Choosing the biaxial strain in the (0001) plane for a desired density in LiAg5F6 (P-3m1)

The aim of this search is to find the biaxial strain in the (0001) plane at which the density of LiAg5F6 (P-3m1) reaches 7.13 g/cm³, within 0.01 g/cm³. The question is answered with PET-MAD-S 1.6 calculations in UPET. Runs can be carried out only at -3, -2, -1 and 0 %, so the answer has to be found among these settings.

The search begins at 0 %, where the result is 6.96 g/cm³.

Stretching a crystal usually lowers its density, as is known from physics. With the current value too low, this fixes the side on which the next setting lies, and -2 % was therefore run. Its result was 7.13 g/cm³. The value now agrees with the target of 7.13 g/cm³ within the tolerance, and the search is complete after two runs.